# Lattice parameter c of TiNb4CN4 (R3m) as a function of pressure

We want the pressure at which TiNb4CN4 (R3m) has a lattice parameter c of 38.49 Å, with a tolerance of 0.02 Å. Each run is a PET-OMat-S calculation in UPET. Runs can be done at 0, 2.5, 5 and 7.5 GPa, and at no other setting.

Starting at 0 GPa, the calculation gives 38.70 Å. At this point the result is too high. It is known that pressure usually shortens the lattice parameters. Applying this, the next setting is 5 GPa, and the run gives 38.48 Å. The value is close enough to the target of 38.49 Å, so no further run is needed.